Target: an ionisation energy of 7.22 eV, tolerance 0.04 eV, among 11 sheets that contain hafnium. The calculations use PBE0@PBE in GPAW and treat one candidate at a time. The crystal structures come from an earlier relaxation with PBE+D3(BJ). The table lists the band gap of every candidate, taken from earlier calculations.

```
candidate                            form  band gap (eV)
HfSe2       parallel, Se over a deeper Se           1.86
Zr2HfSe6                     single layer           1.91
ZrHfSe4                          2 layers           1.75
HfSeS               turned 180°, S over S           2.13
Hf3Se2S4                         2 layers           2.17
ZrHfSe2S2                    single layer           2.11
HfPtS4                           2 layers           2.25
ZrHf3Se4S4                   single layer           2.21
ZrHf2Se6                     single layer           1.94
ZrHf3S8                          2 layers           2.69
HfNCl                            2 layers           4.03
```

The choice follows a trend seen in earlier results for sheets that contain hafnium. Those with a larger band gap mostly have a higher ionisation energy. The search begins with HfPtS4, whose ionisation energy is 6.92 eV. The result falls short of the target. We move to a larger band gap and pick ZrHf3S8 (2.69 eV), which gives 7.24 eV. This crystal is the one the search looks for, and the search ends after two runs.